# Finding the pressure that gives NbS (NiAs type) the volume per atom I want

The aim is to locate the pressure for which the volume per atom of NbS (NiAs type) comes to 15.359 Å³ within 0.030 Å³, using r2SCAN in GPAW 26.7.0. Only 0, 2.5, 5 and 7.5 GPa are available as settings for the runs.

The search begins at 0 GPa, which gives 15.578 Å³. At this point the result is too high. We know that pressure lowers the volume per atom, so the search moves to 5 GPa, and that run gives 15.186 Å³. A linear estimate from the last two results points to roughly 2.8 GPa. Running at 2.5 GPa, the nearest setting to that, gives 15.375 Å³. With 15.375 Å³ at 2.5 GPa, the target of 15.359 Å³ is reached within tolerance, which took three runs.